Using PBEsol in FLEUR MaX-R8.1, we calculate the maximum atomic spin moment of 9 crystals that contain silver one after another until one reaches 1.644 μB within 0.090 μB. All crystal structures are relaxed beforehand with PBE. The table below lists the density of states near the Fermi level of each candidate from earlier calculations.

```
candidate    structure  DOS within 0.2 eV of the Fermi level (states/eV per atom)
Co3Ag       Cu3Au type                                                      1.192
Fe2CoAg           Pmmm                                                      0.764
CoCu2Ag           P2/m                                                      0.862
Co3Ag5Ru2        P-6m2                                                      0.827
CoCu2Ag           Pmmm                                                      0.952
Mn2Al4NiAg        Pmmm                                                      0.402
NiAgRu            Fmm2                                                      1.545
GaFe2Ag4Si        R-3m                                                      1.115
NiAg2Ru         P4/mmm                                                      1.503
```

We rely on earlier results for crystals that contain silver, in which a higher density of states near the Fermi level mostly accompanies a smaller maximum atomic spin moment, to select among the candidates.

For NiAg2Ru, the first candidate, we obtain a maximum atomic spin moment of 0.000 μB. To bring the value up, we select CoCu2Ag (P2/m), whose density of states near the Fermi level of 0.862 states/eV per atom is lower, and obtain 1.606 μB. This crystal meets the requirement, and no further candidates need checking.